Matching a target density of states near the Fermi level within a set of crystals of space group P3m1 that contain carbon

Out of 11 crystals of space group P3m1 that contain carbon, which one has a density of states near the Fermi level of 0.211 states/eV per atom, to within 0.009 states/eV per atom? I calculated the candidates one by one with LDA in Quantum ESPRESSO 7.5. For the structures themselves, a relaxation with rev-vdW-DF2 was done first, and these calculations start from it.

Each candidate's mean atomic mass is known beforehand and shown below.

| candidate | mean atomic mass (u) |
|---|---|
| Si3Ge2SnC2 | 47 |
| PtSnPbC | 133 |
| GePb2C3 | 87 |
| GeSnPbC | 103 |
| Si4GeC3 | 28 |
| Si2GeSnC2 | 45 |
| SiGe2C | 46 |
| Si2SnPbC2 | 68 |
| GePb4C3 | 117 |
| Si2GeC3 | 27 |
| SiSnPbC | 92 |

Among crystals of space group P3m1 that contain carbon, the earlier results show a trend: a higher mean atomic mass mostly comes with a higher density of states near the Fermi level. This tells us where to look.

For the first calculation I took GeSnPbC. The result is 0.305 states/eV per atom.

The value is above the target. A crystal with a lower mean atomic mass is needed, so I took Si2SnPbC2 (mean atomic mass of 68 u), and it gives 0.291 states/eV per atom.

This is too high. Going to a lower mean atomic mass leads to Si4GeC3, at 28 u, which gives 0.209 states/eV per atom.

So Si4GeC3 is the answer, with 0.209 states/eV per atom. In total this needed three runs.